At what pressure does the band gap of AlGa6InSb8 (F-43m) come to 0.413 eV, within 0.010 eV? To find out, we ran r2SCAN calculations in VASP at several settings. The calculations can only be carried out at 0, 0.5, 1, 1.5 and 2 GPa, so the answer has to come from among these settings.

The first run, at 1 GPa, gives 0.463 eV. That is above the target. To see which way the value moves, we also ran at 0 GPa and obtained 0.359 eV. A linear estimate based on the last two runs suggests about 0.52 GPa, so the next run is at 0.5 GPa, which comes out at 0.413 eV. With that, the result sits within the tolerance of the target, and the search closes after three runs.